### Tuning the band gap of Ba2TaInO6 (P4/mmm) through the biaxial strain in the (110) plane

Using PBEsol in VASP, we search for the biaxial strain in the (110) plane that gives Ba2TaInO6 (P4/mmm) a band gap of 0.44 eV, within 0.01 eV. The choice is limited to -1.5, -1, -0.5 and 0 %, because runs were possible only at these settings.

The search begins at 0 %, and the result there is 0.57 eV.

With the first run at the limit of the range and its value too high, only the settings on the far side were left to try. -0.5 % came next and gave 0.53 eV.

A straight line through the last two runs reaches the target at about -1.63 %. The nearest available setting is -1.5 %, which gives 0.44 eV.

This meets the target within the tolerance, which ended the search.

The following table gives every run from this section in the order of calculation.

| strain (%) | band gap (eV) |
|---|---|
| 0 | 0.57 |
| -0.5 | 0.53 |
| -1.5 | 0.44 |